**Solution: choosing the share of Ga replaced by Al that gives LiGaO2 (Pna2_1) its wanted volume per atom**

For LiGaO2 (Pna2_1), find the share of Ga replaced by Al at which the volume per atom comes to 10.605 Å³ within 0.030 Å³. Each run is a calculation with PBEsol in VASP. The setting must be one of 0, 25, 50, 75 and 100 %, as no other runs are possible.

Starting at 75 %, the result is 10.284 Å³. That is too low, and one run alone does not show which way to go, so a second run is made at 100 %. It gives 10.121 Å³. Drawing a straight line through the last two results puts the target at about 26 %, so 25 % is run next and gives 10.616 Å³. Since this lies within the tolerance of the target value, no further runs are needed.

For reference, here are all the runs in the sequence in which they were made.

```
share replaced (%)  volume per atom (Å³)
75                                10.284
100                               10.121
25                                10.616
```